Matching a set effective electron mass within crystals that contain copper

Which of 12 crystals that contain copper has an effective electron mass of 0.108 mₑ, within 0.020 mₑ? The effective electron mass is calculated for one candidate at a time with r2SCAN in VASP 6.6.1. Geometries were taken from a prior relaxation with PBE.

Previously calculated minimum direct gap for each candidate:

| candidate | structure | minimum direct gap (eV) |
|---|---|---|
| Cu6Hg3As4S12 | R3 | 0.4 |
| AlInCu2O4 | Imm2 | 1.3 |
| InCu7O4 | P2/m | 0.9 |
| AlGaCu2O4 | P-3m1 | 2.4 |
| CoCuSeO | R3m | 1.2 |
| Zn2AlCuSe4 | I-42m | 1.3 |
| AlGaCu2O4 | P2/m | 1.6 |
| CuSbS2 | C2/c | 1.3 |
| ScAlCu2O4 | P-3m1 | 2.6 |
| Cu5Br4Cl | I4/mmm | 1.5 |
| NaLi2TiCuSe4 | P-42m | 2.1 |
| CuSbSO | R3m | 1.6 |

Among crystals that contain copper, a larger minimum direct gap mostly goes with a larger effective electron mass, according to earlier results. The search uses this.

First calculated: NaLi2TiCuSe4, at 1.246 mₑ. Too high. The next choice is Cu6Hg3As4S12, whose minimum direct gap is smaller at 0.4 eV. It yields 0.121 mₑ. This is the crystal that was looked for, after two runs.